Adjustment of share of Ga replaced by In to obtain a prescribed density for Al2Ga2AsP3 (Pm)

The share of Ga replaced by In at which the density of Al2Ga2AsP3 (Pm) equals 3.99 g/cm³ within 0.02 g/cm³ is sought. Calculations are carried out with PBEsol in VASP 6.6.1. No setting other than 0, 25, 50, 75 and 100 % can be used in a run.

A first calculation at 50 % yields 3.81 g/cm³.

The value obtained so far lies below the target. To determine the direction in which to proceed, a run at 100 % is added, and 3.99 g/cm³ is obtained.

The target is thereby met within the tolerance, so no further runs are made.